For ZrTiSi2Ge2 (P2), the biaxial strain in the (001) plane is sought at which the strain normal to the plane equals -0.473 % within 0.050 %. The search uses MACE-MPA-0 as implemented in MACE 0.3.16. It should be borne in mind that the workflow permits runs at -1, -0.5, +0.5 and +1 % alone.

The search begins at +0.5 %, where the value is -0.239 %. The value so far is too high. Since a crystal that is stretched in a plane usually gets thinner across it, the next setting lies on the side this indicates, and +1 % gives -0.464 %. The target is reached to within tolerance, and the search ends.